# Search for the pressure that gives SrMgSO (R3m) a target minimum direct gap

At which pressure does SrMgSO (R3m) have a minimum direct gap of 2.449 eV? A deviation of up to 0.010 eV is accepted. The search uses PBE calculations run in VASP. No runs can be made at settings other than 0, 4, 8, 12 and 16 GPa.

The search starts at 0 GPa. The result is 2.274 eV. Run 1 used the outermost setting. The value was below the target. Settings past this end do not exist. The search therefore continues inward with 4 GPa. This run gives 2.368 eV. By a straight line through the last two points, the target lies near 7.4 GPa. 8 GPa is the nearest setting available. It yields 2.446 eV. This matches the target of 2.449 eV closely enough. The search ends.